Calculations at the PBEsol level in ABINIT 10.8.3 were used to locate the share of Li replaced by Na at which Li2O (antifluorite) attains a density of 2.33 g/cm³, to within 0.02 g/cm³. Runs can be carried out only at 0, 37.5, 62.5, 75 and 100 %, with no intermediate settings.

The first run, at 100 %, gives 2.44 g/cm³. With the first run placed at one end of the range of settings and its result too high, all remaining candidates lie on a single side. Among them, 62.5 % comes next, and it gives 2.30 g/cm³. The linear estimate based on the last two runs is about 71 %, and the closest setting that can be used, 75 %, gives 2.34 g/cm³. Since this is within the tolerance, the search is complete after three runs.